### Matching a set mean nearest-neighbour distance among crystals of space group P-4m2

Among 12 crystals of space group P-4m2, the search looks for a mean nearest-neighbour distance of 2.2439 Å, within 0.0300 Å. Each candidate is calculated in turn with PBE in CP2K.

Known mean atomic masses of the candidates:

| candidate | mean atomic mass (u) |
|---|---|
| BSbP2 | 48.63 |
| MgMnSe2 | 59.30 |
| LiTlSnAs2 | 95.97 |
| KCuPbN2 | 67.57 |
| ZrGeO4 | 37.98 |
| ZrHf3O8 | 62.89 |
| GaSbP2 | 63.36 |
| AlSbP2 | 52.67 |
| RbCaInP2 | 60.46 |
| HfNbSe4 | 97.88 |
| YNbSe2O2 | 61.96 |
| GaBAs2 | 57.59 |

Among crystals of space group P-4m2, a higher mean atomic mass has mostly gone with a larger mean nearest-neighbour distance in earlier results, and the choice follows this.

The first candidate is AlSbP2. Its mean nearest-neighbour distance comes out at 2.4754 Å.

Too high. Next comes ZrGeO4, with a lower mean atomic mass of 37.98 u, giving 1.9767 Å.

Joining the last two results by a straight line points to a mean atomic mass of about 45.85 u. Among the rest, BSbP2, at 48.63 u, is closest. Its result is 2.2161 Å.

With this result the search is complete: this crystal meets 2.2439 Å.